**The band gap of crystals that contain germanium and the search for a given value**

Among 10 crystals that contain germanium, I looked for one with a band gap of 1.0 eV, within 0.1 eV, calculating the band gap with AM05 in VASP for one candidate at a time. All structures had first been relaxed with PBE, and the calculations were made on those. The mean atomic mass is already known for every candidate and is listed below:

```
candidate  structure  mean atomic mass (u)
V3Ge4Pb         Amm2                  81.3
HfGeO4         P-4m2                  52.5
ZrGeO4         P-4m2                  38.0
WSiGe           I4mm                  94.9
Ge11Sn          P3m1                  76.5
Si3GeSnC3         Pm                  39.0
Sc2GeTe4       I-4m2                  96.1
HfGe2SnO8         Cm                  47.5
SiGe2SnO8       Immm                  35.0
TiGeO4         P-4m2                  30.7
```

To choose the next candidate, I relied on earlier results for crystals that contain germanium: those with a higher mean atomic mass mostly show a smaller band gap.

I began with V3Ge4Pb, whose band gap came out as 0.0 eV. As the value was too low, I moved to HfGe2SnO8, whose mean atomic mass of 47.5 u is lower. It gave 2.1 eV. To bring the value down, the next crystal needed a higher mean atomic mass. I took Ge11Sn, with 76.5 u, and the result was 0.0 eV. To bring the value up, the next crystal needed a lower mean atomic mass. I took HfGeO4, with 52.5 u, and the result was 0.9 eV. This is the crystal sought. The search took four runs in total.